We search for the biaxial strain in the (001) plane that brings the volume per atom of Ta3Sn (Pm-3n) to 18.11 Å³, with a tolerance of 0.05 Å³. Each run uses PBEsol in VASP. The calculations can be set up for the following settings and no others: -1.2, 0, +1.2 and +2.4 %.

The search begins at 0 %, with a result of 18.22 Å³.

So far the result is too high. We know that stretching a crystal usually gives it more volume. This points to -1.2 % as the next setting, which gives 17.98 Å³. Both neighbouring settings, -1.2 % and 0 %, miss the tolerance, although the target of 18.11 Å³ lies between their results. The search therefore reports 0 % as the closest, with 18.22 Å³. Interpolating linearly between the two results gives an estimate of about -0.6 %.